## A target band gap sought within crystals that contain chlorine

This entry records the search for a crystal, among 14 crystals that contain chlorine, with a band gap of 3.58 eV, within 0.10 eV. The band gap is calculated with PBEsol in PySCF, one candidate at a time. The structural parameters on which these values rest were obtained in an earlier relaxation with PBE. The following table lists the candidates together with their mean atomic mass, which is already known.

| candidate | structure | mean atomic mass (u) |
|---|---|---|
| CsPbCl3 | cubic perovskite | 89.3 |
| LaTeCl | Pnma | 100.7 |
| Cs2InTlCl6 | Fm-3m | 79.8 |
| Rb2SnCl6 | Fm-3m | 55.8 |
| Cs2HfCl6 | Fm-3m | 73.0 |
| Cs2InTlCl6 | R3m | 79.8 |
| Rb2ZrCl6 | Fm-3m | 52.8 |
| CsTlCl3 | Fm-3m | 88.7 |
| CsInCl3 | Fm-3m | 70.8 |
| NaLiCl2 | P4/mmm | 25.2 |
| K5BrCl4 | R-3m | 41.7 |
| La2Te2BrCl | Pmc2_1 | 108.1 |
| Cs2ZrCl6 | Fm-3m | 63.3 |
| Cs2Cd2Br3Cl3 | P-6m2 | 83.7 |

For crystals that contain chlorine, previous results show a tendency for the band gap to be smaller where the mean atomic mass is higher. This is used to guide the search. The first candidate is CsPbCl3, whose band gap comes out as 1.95 eV. With the value too low, CsInCl3 is chosen next for its lower mean atomic mass of 70.8 u. The calculation returns 1.49 eV. The result for CsInCl3 runs against the expected trend, moving away from the target. The mean atomic mass therefore offers only partial guidance, and the search continues. With the value too low, K5BrCl4 is chosen next for its lower mean atomic mass of 41.7 u. The calculation returns 4.29 eV. A straight line through the last two results puts the target at a mean atomic mass of about 49.1 u. Among the remaining candidates, Rb2ZrCl6 comes nearest, with 52.8 u, and it gives 3.54 eV. This is close enough to the target of 3.58 eV, and the search concludes with this crystal after four runs.